This search covers 10 crystals of three elements. The aim is a density of 5.831 g/cm³, with a tolerance of 0.200 g/cm³, and the density is computed with PET-MAD-S 1.6 in UPET 0.3.1 for one candidate at a time. The candidates and their known mean atomic mass are listed in the table.

```
candidate  structure  mean atomic mass (u)
InAg2Sn         Cmmm                   112
Li4BrCl3      P4/mmm                    27
HfSnO4          R-3m                    60
TiGe2N4          R3m                    36
Bi2SO2        I4/mmm                    96
ScIn3O6           R3                    49
Sr2IN           R-3m                    79
ZrWN              Cm                    96
Hf3TiC4         Cmmm                    79
AlIn2N3         Imm2                    50
```

Within crystals of three elements, earlier results link a higher mean atomic mass to a higher density in most cases. This relation shapes the choice of candidates.

A first run for HfSnO4 yields 9.244 g/cm³. The result is above the target, which points to a crystal with a lower mean atomic mass. Next is Li4BrCl3 (27 u), giving 2.422 g/cm³. Drawing a straight line through the last two results, we expect the target at a mean atomic mass of roughly 43 u. ScIn3O6, with 49 u, is the nearest remaining candidate and gives 6.460 g/cm³. That is too high, so the next candidate should have a lower mean atomic mass. We chose TiGe2N4, whose mean atomic mass is 36 u, and it gives 5.760 g/cm³. With this value inside the tolerance, the search is complete and this crystal is the answer.